Tuning the electron affinity of AlBN2 (P3m1) by thickness of a film with (11-20) faces

The aim here is to find the thickness of a film with (11-20) faces at which the electron affinity of AlBN2 (P3m1) reaches 2.49 eV, within 0.03 eV. The calculations use vdW-DF in SIESTA. All structures used here had first been relaxed with PBE. Only the settings 4.3, 5.7, 7.2 and 8.6 Å were available for the calculations.

Starting with 7.2 Å, we get 2.57 eV.

Since the value is too high and one run leaves the direction open, we add a run at 8.6 Å, giving 2.49 eV. That is close enough to the target of 2.49 eV, and the search stops after two runs.